Selecting from crystals that contain tin a crystal of given effective hole mass

Calculations with VASP, using r2SCAN, are performed candidate by candidate in order to find which of 10 crystals that contain tin has an effective hole mass of 0.665 mₑ, within 0.020 mₑ. The geometries used here are those obtained from an earlier relaxation with PBE+D3(BJ). Previous calculations provide the band gap for all of the candidates. These values are given below.

| candidate | structure | band gap (eV) |
|---|---|---|
| ZnCdSnO3 | P4mm | 0.56 |
| MgCdSnO3 | P4mm | 1.04 |
| Hf2TiSnS8 | Cm | 0.59 |
| Sn3Se4S2 | Cm | 0.84 |
| GeSn3Se8 | P2/m | 0.33 |
| TiSn4SeS9 | P3m1 | 0.40 |
| ZnSnO2 | Imma | 1.63 |
| CdSnO2 | P2_1/m | 0.64 |
| TiSn3Se5S3 | P3m1 | 0.45 |
| Cd3Sn5O8 | Imm2 | 0.33 |

The choice is guided by earlier results for crystals that contain tin, in which the effective hole mass is mostly larger where the band gap is larger.

Starting with CdSnO2, one obtains an effective hole mass of 0.868 mₑ.

This is too high, so a crystal with a smaller band gap is taken next: GeSn3Se8, whose band gap is 0.33 eV. It gives 0.599 mₑ.

Joining the last two results by a straight line suggests a band gap near 0.41 eV. Among those left, TiSn4SeS9 (0.40 eV) is the nearest and gives 0.214 mₑ.

Contrary to the rule of thumb, TiSn4SeS9 has moved away from the target, and so the band gap cannot be the only factor. We carry on with the remaining candidates. To raise the result, a candidate with a larger band gap is needed, and Hf2TiSnS8 (0.59 eV) is calculated next, giving 0.651 mₑ.

The result agrees with the target of 0.665 mₑ to within the tolerance, so this crystal is the one required.